## A crystal among crystals of space group R-3m with the target maximum zone-centre phonon frequency without LO shift

I went looking among 10 crystals of space group R-3m for one with a maximum zone-centre phonon frequency without LO shift of 416.49 cm⁻¹ (tolerance 20.00 cm⁻¹), running CP2K 2026.2 with PBE on one candidate after another. Earlier calculations give the mean nearest-neighbour distance for each candidate, as follows:

| candidate | mean nearest-neighbour distance (Å) |
|---|---|
| TlCd3 | 3.1865 |
| Li5BrCl4 | 2.6109 |
| InAg3O2 | 2.1512 |
| LiSbS2 | 2.7370 |
| HgPbSe2 | 2.9732 |
| CuAg3O2 | 1.9769 |
| Ta2C | 2.1743 |
| SnP3 | 2.3577 |
| Li3AgSe2 | 2.5607 |
| TaNbC2 | 2.2260 |

The choice was guided by earlier results on crystals of space group R-3m: those with a larger mean nearest-neighbour distance mostly have a lower maximum zone-centre phonon frequency without LO shift.

I began with InAg3O2 and found a maximum zone-centre phonon frequency without LO shift of 452.69 cm⁻¹. The result exceeded the target, and a candidate with a larger mean nearest-neighbour distance was chosen, TaNbC2 at 2.2260 Å. This gave 660.58 cm⁻¹. TaNbC2 moved the result away from the target despite its mean nearest-neighbour distance, which shows that mean nearest-neighbour distance isn't the whole story. The search went on from there. With the value too high, LiSbS2 follows, having a larger mean nearest-neighbour distance of 2.7370 Å. It gives 284.79 cm⁻¹. A linear estimate from the two latest results gives a mean nearest-neighbour distance near 2.5579 Å. I picked Li3AgSe2, whose mean nearest-neighbour distance of 2.5607 Å is closest, and found 434.87 cm⁻¹. That makes this the crystal I was after, matching 416.49 cm⁻¹ closely enough.